Which share of C replaced by Si brings the mean nearest-neighbour distance of TaC (rock salt) to 2.2374 Å? We accept results within 0.0200 Å. Each run is done with VASP at the PBE level. The list of possible settings is fixed: 0, 25, 50, 87.5 and 100 %. Runs at other settings are not possible.

At 50 %, the first calculation gives 2.4158 Å.

This is too high. One run does not show which way to go, so we try 0 % next. It gives 2.2394 Å. This matches 2.2374 Å within the tolerance. No further runs are needed.